## Biaxial strain in the (0001) plane required for a given density of ScIn3O6 (R3)

This section determines, by PBE calculations in GPAW, the biaxial strain in the (0001) plane that brings the density of ScIn3O6 (R3) to 6.21 g/cm³ within 0.01 g/cm³. Runs can be performed at -0.8, 0, +0.8 and +1.6 %, and at no other setting.

Starting at 0 %, the result is 6.27 g/cm³. The setting +1.6 % is chosen next, since the value so far is too high and stretching a crystal usually lowers its density. The calculation at +1.6 % gives 6.17 g/cm³. Assuming a straight line through the last two results, the target lies near +0.96 %. The run is made at the closest available setting, +0.8 %, and gives 6.22 g/cm³. With this result the target of 6.21 g/cm³ is reached within the tolerance, and the search stops.

A complete record of the runs, in the order carried out, is given below.

```
strain (%)  density (g/cm³)
0                      6.27
1.6                    6.17
0.8                    6.22
```